The aim was to find the share of S replaced by Te that brings the mean nearest-neighbour distance of Zn2SeS (P-4m2) to 2.440 Å, within a tolerance of 0.008 Å, on the basis of Stillinger-Weber calculations carried out in LAMMPS. Runs can be carried out only at 0, 33.3, 66.7 and 100 %, with no intermediate settings.

We began at 33.3 %, which yields 2.415 Å.

The result lies below the target. Because the direction of change is not yet known, a second run at 100 % was performed, which gives 2.521 Å.

The results at 33.3 % and 100 % enclose the target, so we continued at 66.7 % between them, which gives 2.455 Å.

The search ends without a setting inside the tolerance. The neighbouring settings 33.3 % and 66.7 % give results on either side of 2.440 Å, and of these, 66.7 % is the closer, with 2.455 Å. Linear interpolation between the two gives about 54 % for the target.